Which of 12 point defects in crystals that contain nitrogen has a change in volume per atom of 3.313 %, within 0.200 %? The search answers this by calculating one candidate at a time with PBEsol in VASP 6.6.1.

Earlier calculations give the distance to the site's neighbours for every candidate. They are listed below.

```
candidate  crystal structure                                                              defect  mean distance to neighbours (Å)
GaN                 wurtzite                                          Ge-doped, cell of 36 atoms                             2.27
CaGaN                 P4/nmm                                           O-doped, cell of 24 atoms                             1.91
AlGa5N6                   R3                                           P-doped, cell of 48 atoms                             2.21
Cu8AgN3                 Cmmm                                          Pb-doped, cell of 24 atoms                             2.58
GaB2N3                  Imm2                                           S-doped, cell of 30 atoms                             1.93
AlBN2                   P3m1  Si-doped, −2% biaxial strain in the (0001) plane, cell of 32 atoms                             1.75
Hf3CN2                P6_322                                                            8.33% Se                             2.48
YAl2InN4                P3m1                       25% O, +3% biaxial strain in the (0001) plane                             2.25
In3TlN4                 P3m1                                                            6.25% Si                             2.47
Si3N4                 P6_3/m                                          Ga-doped, cell of 28 atoms                             1.87
Ga3InN4                  R3m                                                             6.25% C                             2.06
ScN                rock salt                                                            6.25% Hf                             2.21
```

Within point defects in crystals that contain nitrogen, the change in volume per atom is mostly larger where the distance to the site's neighbours is larger. This rule from earlier results directs the search. The search starts with O-doped CaGaN. The result is -0.697 %. This is below the target. The next crystal is Hf3CN2 with 8.33% Se, whose distance to the site's neighbours of 2.48 Å is larger. It gives 3.416 %. The result for Hf3CN2 with 8.33% Se is 3.416 %. This meets the target.